YCu (CsCl type): finding the right share of Y replaced by Sc for a target Poisson's ratio

Here's the question. At what share of Y replaced by Sc does the Poisson's ratio of YCu (CsCl type) reach 0.3098, within 0.0006? We answer it with PBEsol calculations in the unnamed code. Runs are possible at 0, 25, 50, 75 and 100 %. That's the full list.

The first run is at 75 %, and it gives 0.3052.

That's too low. One run doesn't tell us which way to go. So we try 25 % next. It gives 0.3017.

The value went the wrong way. So we switch sides and run 100 %. That comes out at 0.3096.

This one is within the tolerance. So we are finished. It took three runs.